We search 14 crystals that contain caesium for a band gap of 3.58 eV, allowing 0.20 eV either way. One candidate at a time, the band gap is calculated with HSE06@PBE in GPAW. Before these calculations, all structures were relaxed with PBE.

For every candidate, the mean atomic mass is known in advance and listed below.

```
candidate           mean atomic mass (u)
Cs2Sn2I3Br3 (Pmmm)                112.37
CsRbAu2Se2 (Amm2)                 128.38
CsNaCl2 (Cmcm)                     56.70
Cs4LiAgBi2 (Amm2)                 133.05
Cs2IBr (P4/mmm)                   118.16
Cs3IO (P6_3/mmc)                  108.33
Cs2NaBiF6 (Fm-3m)                  61.18
CsLiTa2O6 (Amm2)                   59.77
CsRbLu2Se4 (P-1)                  110.53
Cs2GaTlCl3F3 (R3m)                 70.33
Cs4Br3Cl (Cmmm)                   100.85
Cs3KBr4 (Im-3m)                    94.68
CsSrBr3 (P1)                       92.05
CsKPtBr3Cl3 (R3m)                  79.24
```

Earlier results show that, for crystals that contain caesium, the band gap is mostly smaller where the mean atomic mass is higher. This is the rule we use to pick candidates.

1. The first candidate is CsSrBr3, and its band gap comes out at 5.27 eV.
2. That is too high, so next we take a crystal with a higher mean atomic mass: Cs2IBr, whose mean atomic mass is 118.16 u. It gives 4.55 eV.
3. We are too high, which points to a crystal with a higher mean atomic mass. With 133.05 u, Cs4LiAgBi2 fits, and it gives 1.12 eV.
4. A linear estimate from the last two results suggests a mean atomic mass of roughly 122.37 u. CsRbAu2Se2, with 128.38 u, is the nearest candidate left, and its result is 2.53 eV.

After four runs, we have to stop here. The results and the search rule point to a mean atomic mass somewhere from 118.16 u to 128.38 u, and no candidate we have not yet tried lies in that window. The nearest we came was Cs2IBr's value of 4.55 eV.